**What biaxial strain in the (100) plane gives KMgAs (P4/nmm) the wanted band gap**

Target for KMgAs (P4/nmm): a band gap of 1.633 eV, within 0.020 eV. I vary the biaxial strain in the (100) plane and calculate each setting with HSE06@PBE in GPAW 26.7.0. The structures were relaxed beforehand with PBE, not with the method used here. Runs are possible at -3, -1.5, 0, +1.5 and +3 % only, so I have to work with those points.

Starting point: 0 %, giving 1.782 eV. Too high, and the direction is unknown after one run. Second run at +3 %: 1.466 eV. Drawing a straight line through the last two results, I expect the target near +1.4 %. I run the closest setting, +1.5 %, and get 1.621 eV. The result matches the target of 1.633 eV closely enough, so I end the search.